# Finding a wanted density of states near the Fermi level among films that contain niobium

The aim is to find which of 17 films that contain niobium has a density of states near the Fermi level of 0.42 states/eV per atom, within 0.02 states/eV per atom. The density of states near the Fermi level is calculated with LDA in SIESTA, one candidate at a time.

From earlier calculations, the mean nearest-neighbour distance is known for every candidate. The values are shown below.

```
candidate         crystal structure                     film  mean nearest-neighbour distance (Å)
NbC(110)                zinc blende                    8.6 Å                                 2.03
Ta2NbN3(10-10)                    –    9 Å, N at the surface                                 2.03
Ta2NbPN2(10-10)                   –    9 Å, P at the surface                                 2.15
Nb2Zn3Ir3(111)                    –   9 Å, Ir at the surface                                 2.60
Nb2Zn3Cd3(111)                    –   9 Å, Cd at the surface                                 2.67
Nb2Zn3Ag3(111)                    –   9 Å, Ag at the surface                                 2.71
NbNi3(100)                     Pmmn                    4.2 Å                                 2.41
TiNbNi2Si4(100)                   –   8 Å, Nb at the surface                                 2.37
NbMo2(10-10)                      –  12 Å, Mo at the surface                                 2.60
Ti2NbN3(001)                 I4/mmm                   19.2 Å                                 2.07
TaNbMo2(010)                      –   9 Å, Nb at the surface                                 2.70
TiNbMo2(010)                   Imm2                    8.8 Å                                 2.61
Nb2WMo2(001)                   C2/m                    8.2 Å                                 2.61
Ti3Nb2Ge10(001)                   –  11 Å, Nb at the surface                                 2.61
Ta2Nb3B5(001)                     –   8 Å, Ta at the surface                                 2.06
Nb3W2Mo4(10-10)                   –   12 Å, W at the surface                                 2.61
Ta2Nb3Mo4(10-10)                  –  12 Å, Ta at the surface                                 2.65
```

Earlier results for films that contain niobium show that those with a larger mean nearest-neighbour distance mostly have a higher density of states near the Fermi level. This guides the choice of candidates. Starting with Ti3Nb2Ge10(001), the search obtains a density of states near the Fermi level of 0.83 states/eV per atom. Since the result is above the target, a crystal with a smaller mean nearest-neighbour distance is chosen next. This is Ta2NbPN2(10-10), whose mean nearest-neighbour distance is 2.15 Å, and its result is 0.50 states/eV per atom. The value exceeds the target. The next choice is Ta2Nb3B5(001), which has a smaller mean nearest-neighbour distance of 2.06 Å, and the calculation gives 0.25 states/eV per atom. The last two results, joined by a straight line, indicate a mean nearest-neighbour distance of about 2.12 Å. The next candidate is therefore Ti2NbN3(001), whose mean nearest-neighbour distance of 2.07 Å is closest, and the calculation gives 0.42 states/eV per atom. That result is within the tolerance, so this is the crystal that was sought.